The aim here is a minimum direct gap of 1.334 eV for Zr2Hf3S10 (P-3m1), to within 0.010 eV, by adjusting the shear strain between [1-100] and [11-20]. Each trial is a calculation with PBE+D3(BJ) in VASP 6.6.1. The calculations can only be carried out at a fixed set of settings, namely 0, +1.5, +3 and +4.5 %.

At 0 %, the starting point, the result is 1.431 eV.
The first run already used a setting at one end of the available range, and its result came out too high. That leaves only settings on one side to try, so the next run uses +3 %. It gives 1.309 eV.
The target is now enclosed by the results at 0 % and +3 %. The next step is +1.5 %, between them, which yields 1.371 eV.
The search ends without a match. Between +1.5 % and +3 %, which sit next to each other among the available settings, the result passes through 1.334 eV, but neither run lands close enough. Of the two, +3 % comes nearest, at 1.309 eV. Interpolating in a straight line suggests the target would be reached at about +2.4 %.